**Finding the biaxial strain in the (100) plane that gives HfTi7Si8 (Fmmm) a chosen density**

Here is our question. At which biaxial strain in the (100) plane does the density of HfTi7Si8 (Fmmm) reach 5.00 g/cm³, within 0.01 g/cm³? We answer it with r2SCAN calculations in VASP 6.6.1. Only the following settings can be chosen for a run: 0, +1, +2 and +3 %.

Our starting point is +2 %. There the calculation gives 5.05 g/cm³. The current value is too high. Here the physics helps, since stretching a crystal usually lowers its density. The next setting is therefore +3 %. It gives 5.00 g/cm³. This result is within the tolerance. No more runs are needed.